For 12 crystals of space group P1 that contain sulfur, the question is which one has a bulk modulus of 59 GPa, give or take 1 GPa. The bulk modulus of each candidate is calculated in turn with PET-OMat-S+D3(BJ) in UPET 0.3.1. From earlier calculations, the candidates have the following values of the formation energy.

| candidate | formation energy (eV/atom) |
|---|---|
| Ga3InS6 | −0.7368 |
| Mg3Zn3Hg2Se4S4 | −0.8222 |
| ZnCdAsPS6 | −0.4046 |
| Bi6Sb2Te10SeS | −0.2203 |
| BiSb5Te3Se4S2 | −0.2206 |
| In4Sb4Te10SeS | −0.2138 |
| Zn10TeSe3S6 | −0.7448 |
| ZnCd8Hg3Se10S2 | −0.4750 |
| Zn10Te3SeS6 | −0.6764 |
| Zn3Cd8HgSe10S2 | −0.5568 |
| Mg5ZnHg2Se4S4 | −0.9717 |
| GeSeS | −0.3273 |

Earlier results for crystals of space group P1 that contain sulfur show that those with a higher formation energy mostly have a lower bulk modulus. This guides the choice of candidates.

First in line is ZnCd8Hg3Se10S2, with a bulk modulus of 51 GPa. Too low. The search turns to Zn3Cd8HgSe10S2, whose formation energy of −0.5568 eV/atom is lower, and finds 53 GPa. Drawing a straight line through the last two points, the target lies near a formation energy of −0.8022 eV/atom. The closest candidate left is Mg3Zn3Hg2Se4S4, at −0.8222 eV/atom, with a result of 58 GPa. With this result, the search has found its crystal.